# Screening crystals of space group R3m for a target value of effective electron mass

Among 11 crystals of space group R3m, we look for one whose effective electron mass comes to 0.331 mₑ within 0.010 mₑ, calculating the effective electron mass with vdW-DF-C09 in SIESTA 5.4.2 for one candidate after another. The table below gives the minimum direct gap of every candidate, taken from earlier calculations.

```
candidate    minimum direct gap (eV)
Ge2Sb2Te4S                     0.524
Ga7As3P4                       0.866
Ge2As2Te4S                     0.521
InBSbP                         0.691
MgAlGaO4                       2.813
GeBi2Te2Se2                    0.538
NaCNO                          4.611
Al7As3P4                       2.052
Ge2Bi2Te4S                     0.758
Al2TeSe                        1.281
InBiTeSe2                      0.521
```

For crystals of space group R3m, earlier results suggest a simple guide: a larger minimum direct gap usually comes with a larger effective electron mass. The choice of candidates follows this rule.

1. Taking GeBi2Te2Se2 as the first candidate, we obtain an effective electron mass of 0.138 mₑ.
2. Being too low, this points towards a larger minimum direct gap. The candidate Al7As3P4, with a minimum direct gap of 2.052 eV, gives 0.335 mₑ.

The value lies within the tolerance, so this is the crystal the search was meant to find.